The question here is at which biaxial strain in the (001) plane the density of NbVS4 (Cmmm) reaches 3.87 g/cm³, within 0.01 g/cm³. We answer it with PBE calculations in GPAW. The calculations are restricted to the following settings: 0, +1, +2 and +3 %.

Starting at 0 %, we obtain 3.92 g/cm³.

Because stretching a crystal usually lowers its density, a result that is too high tells us which side of the range to try next. We therefore choose +1 % and obtain 3.87 g/cm³.

This is within the tolerance, and the search ends with two runs in total.